# Finding a crystal with a chosen mean nearest-neighbour distance among crystals that contain lanthanum

Among 12 crystals that contain lanthanum, one is sought whose mean nearest-neighbour distance is 2.1957 Å within 0.0500 Å. Calculations with PET-OMat-S in UPET are run on one candidate after another. The mean atomic mass of each candidate is known in advance and listed here.

| candidate | structure | mean atomic mass (u) |
|---|---|---|
| LaAl2BiO6 | P-3m1 | 49.8 |
| La2Pb | P6_3/mmc | 161.7 |
| LaP | rock salt | 84.9 |
| La2AlBiO6 | P4/mmm | 61.0 |
| La2CdNiSb4 | P-4m2 | 117.0 |
| LaZnTlMoO6 | F-43m | 60.1 |
| LaMnSi2 | Cmcm | 62.5 |
| LaMgAg2 | Heusler | 94.7 |
| LaNi2GeSn | I4mm | 89.5 |
| Sr2LaIn | Heusler | 107.2 |
| La2Al2I | P6_3/mmc | 91.7 |
| LaMnPb2 | I4/mmm | 152.1 |

In earlier results for crystals that contain lanthanum, the mean nearest-neighbour distance was mostly larger where the mean atomic mass was higher. This helps decide which candidate to try.

Candidate one is LaMnSi2, which gives 2.5646 Å.

Since the result is too high, we turn to LaAl2BiO6, which has a lower mean atomic mass (49.8 u). It gives 1.9766 Å.

By a linear estimate, the target needs a mean atomic mass of about 54.5 u. Among the remaining crystals, LaZnTlMoO6 is closest at 60.1 u. Its result is 2.1282 Å.

The linear estimate is a mean atomic mass of about 64.7 u. La2AlBiO6, whose mean atomic mass is 61.0 u, comes nearest and gives 2.1393 Å.

After four runs, nothing fits. Judging from the results and the search rule, the mean atomic mass we need should lie between 61.0 u and 62.5 u, and no candidate left to try has a value there. Nearest was La2AlBiO6, with 2.1393 Å.